Which of 12 crystals that contain titanium has a Debye temperature of 697.75 K, within 20.00 K? We calculate the Debye temperature one candidate at a time with MACE-MPA-0 in MACE 0.3.16. We start from the volume per atom of the candidates, which earlier calculations provide and the following table shows.

```
candidate            volume per atom (Å³)
Ti3Zn (Cu3Au type)                  16.16
Zr2Hf3TiN6 (Cm)                     11.56
TiAlIr (I4mm)                       15.14
Ti3AlC (Pm-3m)                      14.33
Ba2Ti2S5O (I4/mmm)                  21.02
ZrHfTi2Si8 (Cm)                     15.36
Ti2NbN3 (I4/mmm)                    10.04
NaTiSnBiO6 (R3)                     12.70
Ti2W3Si4 (C2/m)                     14.49
NaLi3TiSe4 (P-43m)                  26.53
Ti4Pt4SnPb3 (P-43m)                 20.99
HfTi3Se8 (C2/m)                     22.88
```

Earlier results for crystals that contain titanium show that those with a larger volume per atom mostly have a lower Debye temperature. We use this to guide the choice.

We start with Ti2W3Si4, which gives 366.97 K.

We need a smaller volume per atom and take Ti2NbN3, with 10.04 Å³. It returns 708.60 K.

With this the target 697.75 K is reached, and this crystal is our answer. The search uses two runs.